**Setting the electron affinity of Rb2PdCl6 (Fm-3m) by means of the thickness of a film with (111) faces**

The question here is at which thickness of a film with (111) faces the electron affinity of Rb2PdCl6 (Fm-3m) reaches 5.411 eV, within 0.010 eV. I answered it with r2SCAN calculations in VASP 6.6.1. Only a fixed set of settings could be run, namely 5.7, 11.4, 17.1 and 22.8 Å.

I began at 17.1 Å, which gave 5.466 eV. Too high a value and no indication of direction led to a second run, at 5.7 Å, which yielded 5.252 eV.

With the target bracketed by 5.7 Å and 17.1 Å, I chose 11.4 Å, which lies in between, and obtained 5.412 eV. I reached the target after three runs: 11.4 Å gives 5.412 eV.

The table below collects each of these runs in chronological order.

| thickness (Å) | electron affinity (eV) |
|---|---|
| 17.1 | 5.466 |
| 5.7 | 5.252 |
| 11.4 | 5.412 |